**The pressure at which GeO2 (rutile) reaches a target maximum zone-centre phonon frequency without LO shift**

We sought the pressure at which the maximum zone-centre phonon frequency without LO shift of GeO2 (rutile) reaches 989 cm⁻¹, within 3 cm⁻¹, using rigid-ion Morse calculations in LAMMPS 22 Jul 2025. The accessible settings are restricted to 0, 3, 6, 9 and 12 GPa.

The starting point was 0 GPa, which gave 975 cm⁻¹.

At the end of the range, the first run fell short of the target. This leaves only settings on one side as candidates. We therefore turn to 3 GPa. It gives 989 cm⁻¹. This lies within the tolerance of the target value. No further runs are needed.